This search goes through 13 crystals of space group P2_1/m, calculating the band gap of each in turn with GLLB-SC in GPAW 26.7.0, until one reaches 4.141 eV within 0.200 eV. Relaxation of the structures had been done with PBE ahead of these runs. Each candidate's mean atomic mass is known in advance and listed below.

```
candidate	mean atomic mass (u)
TaNbO5	50.55
Sn2PbTe2Se	129.80
GeSn2Te2Se	107.37
Hf2GeN4	69.38
MgSn2O3	51.62
Ge2SiN4	32.77
GeSn2N4	52.30
ZrTiO4	33.85
HfSiGeN4	47.89
Ge2SnN4	45.71
ZrHfSe4	97.60
SiGeSnN4	39.35
ZrTiS4	44.56
```

Guiding the choice is a trend from earlier results for crystals of space group P2_1/m: those with a higher mean atomic mass mostly have a smaller band gap.

A first calculation, for MgSn2O3, returns 2.728 eV. Below target, so the search moves to a lower mean atomic mass: Ge2SiN4 at 32.77 u gives 4.306 eV. With a result matching 4.141 eV, this crystal is the one looked for. It took two runs.